## Ionisation energy across films with (010) faces: finding a crystal with a set value

Among 8 films with (010) faces, we search for one with an ionisation energy of 5.111 eV within 0.200 eV, calculating each candidate separately with HSE06@PBE in GPAW. The crystal structures used here had previously been relaxed with PBEsol. Before starting, we collect the band gap of each candidate from earlier calculations in a table.

| candidate | crystal structure | film | band gap (eV) |
|---|---|---|---|
| Ge2SnC3(010) | Imm2 | 15.0 Å, H-capped | 2.44 |
| BiF3(010) | Pnma | 7.2 Å | 5.89 |
| SiGe5(010) | Imm2 | 6.0 Å, H-capped | 1.98 |
| Ga5SbAs4(010) | Cm | 8.1 Å | 1.50 |
| Al2SiGeO7(010) | Cm | 7.9 Å | 4.73 |
| Na2CdCl4(010) | Pbam | 5.9 Å | 5.34 |
| ZnCd2SeS2(010) | Imm2 | 18.2 Å | 2.27 |
| Ge3SnTe2Se2(010) | Cm | 10.3 Å | 0.87 |

Here we rely on earlier results for films with (010) faces, in which a larger band gap mostly goes together with a higher ionisation energy.

1. To start, we take Al2SiGeO7(010), which gives 8.771 eV.
2. To bring the result down, the search picks a crystal with a smaller band gap: Ge3SnTe2Se2(010) (0.87 eV). It gives 4.789 eV.
3. Next, a linear estimate gives a band gap of about 1.18 eV, and Ga5SbAs4(010), with 1.50 eV, is the closest candidate left. It gives 5.216 eV.

This is the crystal we were looking for, so the search ends.